# Pressure as a means of setting the minimum direct gap of MgPbS2 (R3m)

For MgPbS2 (R3m), we seek the pressure that yields a minimum direct gap of 1.457 eV to within 0.009 eV, by means of LDA calculations in SIESTA. Runs are available exclusively at 0, 1.5, 3 and 6 GPa, and no intermediate settings were examined.

An initial run at 0 GPa yields 1.630 eV. With the extreme setting yielding an excessive value in the first run, the remaining candidates all lie on a single side. The subsequent calculation at 3 GPa returns 1.540 eV. A linear estimate from the two latest runs gives approximately 5.8 GPa. Running at the nearest available setting, 6 GPa, yields 1.453 eV. The result agrees with 1.457 eV to within the tolerance, so the search ends here, after three runs in total.